In this protocol the band gap of 11 crystals of space group C2/m is calculated one crystal after the other with PBE in SIESTA 5.4.2 until one of them reaches 3.599 eV within 0.100 eV. Before these calculations, the crystal structures had been relaxed with PBEsol. Already available for every candidate is the mean atomic mass, listed in the following table.

```
candidate	mean atomic mass (u)
La4GaCuO8	58
Mg4ZnO5	24
Ti5VC6	30
ScInN2	47
ScGaN2	36
SiPb3O8	65
Na2CaZrO4	30
ScAlN2	25
Na2Ag3Cl5	55
Ta2MnCrW2	139
ZrTiCo4Si4	49
```

Among crystals of space group C2/m, a higher mean atomic mass has in earlier results mostly gone together with a smaller band gap. The search uses this to decide which candidate to try.

For ZrTiCo4Si4, with which the search opens, the result is 0.000 eV.

To raise the value toward the target, a crystal with a lower mean atomic mass is chosen next: Mg4ZnO5, at 24 u, which gives 3.570 eV.

With this value inside the tolerance, the crystal sought has been found, and the search ends after two runs.